Question: which of the 16 films that contain aluminium has an electron affinity of 4.11 eV, within 0.08 eV? The electron affinity is calculated with PBE in CP2K, one candidate at a time. Before these calculations, the structures had been relaxed with PBEsol.

Earlier calculations give the following values of band gap for the candidates.

| candidate | crystal structure | film | band gap (eV) |
|---|---|---|---|
| TaAlO4(010) | Pbcn | 11.3 Å | 3.368 |
| Al2SbP(11-20) | P3m1 | 4.1 Å | 1.705 |
| Al3Ga2P4N(010) | Cm | 7.4 Å | 1.502 |
| GaAlN2(11-20) | R3m | 4.7 Å | 1.432 |
| AlGa4As5(100) | I-4 | 18.0 Å | 0.950 |
| Sc3AlInN5(110) | I4mm | 6.7 Å | 0.998 |
| Al3As2P(11-20) | P3m1 | 4.0 Å | 2.051 |
| AlGa2N3(010) | Imm2 | 9.5 Å | 2.064 |
| Al2In3P5(100) | I-4m2 | 4.0 Å | 1.651 |
| Al3Ga2As3P2(11-20) | R3m | 4.0 Å | 1.879 |
| ScAlO3(001) | Pnma | 4.9 Å | 3.382 |
| Sc2AlGa3N6(10-10) | P31m | 14.8 Å | 2.065 |
| AlBN2(11-20) | P3m1 | 7.1 Å | 2.481 |
| Al2SiO5(001) | Cmcm | 13.6 Å | 4.803 |
| AlGaInSb3(100) | Imm2 | 8.9 Å | 0.665 |
| YScAl2N4(11-20) | R-3m | 6.2 Å | 1.474 |

In earlier results for films that contain aluminium, the electron affinity is mostly smaller where the band gap is larger. This is used to select among the candidates. First candidate: ScAlO3(001), with an electron affinity of 2.91 eV. Too low, so a crystal with a smaller band gap is next: Al3Ga2P4N(010), with band gap 1.502 eV. It gives 4.15 eV. The result matches the target 4.11 eV, so this is the crystal looked for. The search stops after two runs.